Calculations with GFN1-xTB in tblite are used to find the biaxial strain in the (0001) plane at which the in-plane stress of SiSn7 (P3m1) comes to 1.65 GPa, allowing a deviation of 0.20 GPa. It should be understood that results can be obtained solely at -1.5, -0.75, +0.75 and +1.5 %.

The first run, at +0.75 %, gives 0.88 GPa. At this stage the result is too low. It is known that more stretching needs more tensile stress, and the search therefore moves to +1.5 %, where the value is 1.73 GPa. This value lies within the tolerance, so no further runs are needed. Exactly 1.65 GPa would, on interpolation between the runs, correspond to a setting of about +1.429 %.